## Choosing from crystals that contain aluminium by effective hole mass

To find which of 13 crystals that contain aluminium comes within 0.100 mₑ of an effective hole mass of 1.105 mₑ, I ran PBE in GPAW 26.7.0 for one candidate at a time.

Previous calculations provide the band gap for all candidates, as follows:

```
candidate,band gap (eV)
Sc2AlInN4 (Cmmm),0.961
AlInCu2O4 (P-31m),0.929
LaLuAl2O6 (R32),4.852
Al4Sb2AsP (Fmm2),0.857
Al2Ga3InN6 (Cm),1.692
Al2Ga2SbAs3 (P-4m2),0.562
AlGa2As2P (P3m1),0.821
SrZrAl6O12 (C2),3.217
Sc3Al3In2N8 (Cm),1.881
Ca2TaAlO6 (P4/mmm),1.736
Sc2Al2InN5 (C2/m),1.216
AlIn2AsP2 (I-4m2),0.736
AlIn5AsP5 (P1),0.698
```

In earlier results for crystals that contain aluminium, the effective hole mass was mostly larger where the band gap was larger. I took this as the guide for the search. AlIn5AsP5 comes first. The calculation gives 0.170 mₑ. Too low. I moved to a larger band gap with Sc3Al3In2N8 (1.881 eV), which gives 0.509 mₑ. The value is too low, so a larger band gap is needed. SrZrAl6O12, at 3.217 eV, gives 2.737 mₑ. No crystal was found. Given the results so far and the rule that set the order of the search, the window for the band gap is 1.881 eV to 3.217 eV. None of the remaining candidates lies in that window. The closest result: Sc3Al3In2N8, with 0.509 mₑ.